At which strain along [010] under uniaxial stress does ZrTiO4 (Pmma) have a transverse strain of 0.28 %, to within 0.05 %? Calculations with PET-MAD-S 1.6+D3(BJ) in UPET 0.3.1 are used to answer this. Runs are possible only at the following settings: -1.5, -0.75, +0.75 and +1.5 %.

A first run at −1.5 % comes out at 0.60 %. So far the result is too high. It is known that a crystal that is stretched in one direction usually shrinks across it. Following this, the search moves to +0.75 % and obtains −0.24 %.

The linear estimate through the last two points is about −0.64 %. At −0.75 %, the nearest setting available, the result is 0.31 %. That is close enough to 0.28 %, and the search stops after three runs.